Which of these 9 crystals with the cubic perovskite structure has a Debye temperature of 204.1 K, within 20.0 K? We find out by calculating Debye temperature for one candidate after another with PET-MAD-S 1.6 in UPET 0.3.1.

For each candidate, the mean nearest-neighbour distance is already known from earlier calculations, as shown in the table.

```
candidate  mean nearest-neighbour distance (Å)
BaLiH3                                  2.1594
AgWO3                                   2.1067
LiSrH3                                  2.0581
BaZrO3                                  2.2752
KTaO3                                   2.1624
CsHgCl3                                 2.8843
KTaSe3                                  2.7508
KTaS3                                   2.6207
BaTaO3                                  2.2124
```

For crystals with the cubic perovskite structure, a larger mean nearest-neighbour distance has mostly gone with a lower Debye temperature in earlier results, so that's a useful guide here.

1. Our first calculation is for BaLiH3, and it gives 460.0 K.
2. The value being too high, the search turns to KTaS3, which has a larger mean nearest-neighbour distance (2.6207 Å). Its calculated value is 370.3 K.
3. Since the result is above the target, we pick CsHgCl3 with its larger mean nearest-neighbour distance of 2.8843 Å. That gives 181.0 K.
4. Since the result is below the target, we pick KTaSe3 with its smaller mean nearest-neighbour distance of 2.7508 Å. That gives 278.8 K.

Think of it as a window on mean nearest-neighbour distance, from 2.7508 Å up to 2.8843 Å. The results so far, together with the rule behind the search, say the crystal for 204.1 K belongs in there. No candidate we still have untried is inside the window. CsHgCl3 is the closest, with 181.0 K.